The task is to find the pressure at which Ni3Pt2Si3Ge2 (P3m1) has a lattice parameter a of 3.65 Å. A deviation of 0.01 Å is allowed. Each run is a calculation with r2SCAN, done in VASP. The runs can be done at 0, 3, 6 and 12 GPa. No other settings are possible.

The first run is at 12 GPa. It gives 3.56 Å.

We have a value that is too low. It is known that pressure usually shortens the lattice parameters. This points to 3 GPa as the next setting. That run gives 3.65 Å.

The target of 3.65 Å is reached within the tolerance. The search ends after two runs.